For BeSe (zinc blende), the question is which share of Be replaced by Mn yields a maximum atomic spin moment of 4.326 μB within 0.008 μB. Calculations with r2SCAN, carried out in VASP, provide the answer. Calculations are available only at the following settings: 25, 50, 75 and 100 %.

The search opens with a run at 100 %, which gives 4.492 μB. A value that is too high at the very end of the range leaves only one direction open. The search accordingly moves to 75 %, where the result is 4.455 μB. The last step went in the right direction but not far enough, so the next run goes further, to 50 %. It gives 4.406 μB. The last two runs, joined by a straight line, point to roughly 9 %. At 25 %, the closest setting available, the value is 4.331 μB. The value falls within the tolerance, and the search stops here, having used four runs.